# Search among crystals that contain antimony for a target minimum direct gap

Which of 13 crystals that contain antimony has a minimum direct gap of 3.27 eV, within 0.10 eV? The minimum direct gap is calculated with PBEsol+D3(BJ) in GPAW, one candidate at a time. The crystal structures had been relaxed with r2SCAN+D3(BJ) before these calculations.

Each candidate is listed with its known mean atomic mass:

| candidate | structure | mean atomic mass (u) |
|---|---|---|
| SbAsO4 | P2_1/m | 43.45 |
| BiSbSe3 | Cm | 113.53 |
| BiSbTe2Se | Cm | 132.98 |
| Bi3SbTe5S | Cm | 141.88 |
| Bi5SbTe5Se4 | P3m1 | 141.37 |
| SbI3 | R-3 | 125.62 |
| SbI3Cl8 | P-1 | 65.51 |
| GaSb3Te2SeS3 | Cm | 86.54 |
| BiSbS3 | Cm | 85.38 |
| Sb2Se3 | Pnma | 96.09 |
| Bi3SbTe4S2 | Cm | 132.32 |
| BiSbTe3 | Cm | 142.71 |
| Sb2S3 | Pnma | 67.94 |

Among crystals that contain antimony, those with a higher mean atomic mass have mostly had a smaller minimum direct gap in earlier results, and the search uses this.

Starting with BiSbTe3 gives a minimum direct gap of 0.28 eV.

The value falls short of the target, so the next candidate has a lower mean atomic mass. SbAsO4, at 43.45 u, gives 3.43 eV.

The value lies above the target, so SbI3Cl8 is chosen for its higher mean atomic mass, 65.51 u. It yields 1.12 eV.

After three runs, no crystal was found. The results so far and the guiding rule place the mean atomic mass of the wanted crystal between 43.45 u and 65.51 u. None of the remaining candidates lies in this interval. The nearest value was that of SbAsO4, 3.43 eV.